Aim: find the pressure at which YScGaN3 (Imm2) has a change in volume per atom of -1.146 %, within 0.200 %. Calculations with PBEsol in VASP. Only the following settings are open for runs: 2.5, 5, 7.5 and 10 GPa.

The first calculation, at 10 GPa, yields -4.666 %. The starting setting was the end of the available range, and its value was too low. The search can move in one direction only. Next: 7.5 GPa, giving -3.602 %. A straight line through the last two runs reaches the target at about 1.7 GPa. Nearest available setting 2.5 GPa: -1.279 %. That meets the target -1.146 % within tolerance. Search stopped after three runs.